We want the strain along [001] under uniaxial stress at which NbVO5 (Cc) has a volume per atom of 12.05 Å³, within 0.02 Å³. To find it, runs are made with PET-OMat-S in UPET. A run may be requested at 0, +1.5, +3 and +4.5 %, but not at any other setting.

Starting at 0 %, we obtain 11.83 Å³. So far the result is too low. Given that stretching a crystal usually gives it more volume, the setting on the side indicated is +1.5 %, and it yields 11.94 Å³. Drawing a straight line through the last two results, we expect the target at about +3.0 %. The nearest setting we can use is +3 %. It gives 12.05 Å³. Since this is close enough to 12.05 Å³, the search ends at this point.